**Ca (fcc): entropy at 298 K against share of Ca replaced by La**

Aim: find the share of Ca replaced by La at which Ca (fcc) has an entropy at 298 K of 53.1 J/(K·mol of atoms), within 0.5 J/(K·mol of atoms), using PBEsol in VASP. We can run at 0, 50, 75 and 100 % only.

A first run at 50 % yields 51.5 J/(K·mol of atoms). That is too low, and one run does not show which way to go, so a second run follows at 100 %: 59.2 J/(K·mol of atoms). The results at 50 % and 100 % bracket the target. The next run, at 75 %, gives 52.8 J/(K·mol of atoms). This meets the target of 53.1 J/(K·mol of atoms) within tolerance, and no further runs are needed.